**The biaxial strain in the (0001) plane at which Sn4Se3S5 (P3m1) reaches a target mean nearest-neighbour distance**

We want to find the biaxial strain in the (0001) plane at which the mean nearest-neighbour distance of Sn4Se3S5 (P3m1) reaches 2.633 Å, within 0.002 Å. We answer this with calculations using PBE+D3(BJ) in VASP 6.6.1. Only the following settings are possible for the runs: 0, +1, +2 and +3 %.

The first run is at +2 %. It gives 2.655 Å. The value so far is too high. We know that stretching a crystal usually moves its atoms apart. So the next run used +1 %. It gave 2.644 Å. From the last two runs, a straight line puts the target near 0.0 %. We use 0 %, which is nearest. This gives 2.634 Å. So the target of 2.633 Å is met within the tolerance. It took three runs.